For AlInSe3 (R-3c), the lattice parameter c depends on pressure. The aim is a value of 16.7794 Å, within 0.0400 Å. The calculations are done with PBE in VASP. The settings at which a calculation may be performed are restricted to 0, 2, 4, 6 and 8 GPa.

A first calculation at 0 GPa gives 17.6799 Å. So far the result was too high. It is known that pressure usually shortens the lattice parameters. That pointed to 4 GPa as the next setting. The run gave 17.0959 Å. Draw a straight line through the last two results. It meets the target near 6.2 GPa. The closest setting is 6 GPa, which gives 16.8769 Å. Progress, but not enough. The next run goes further, to 8 GPa. The result is 16.6716 Å. No setting meets the target of 16.7794 Å. The target lies between the results for 6 GPa and 8 GPa. These two settings are neighbours. Neither result is within the tolerance. The closest is 6 GPa, at 16.8769 Å. A straight line between the two results reaches 16.7794 Å at about 6.9 GPa.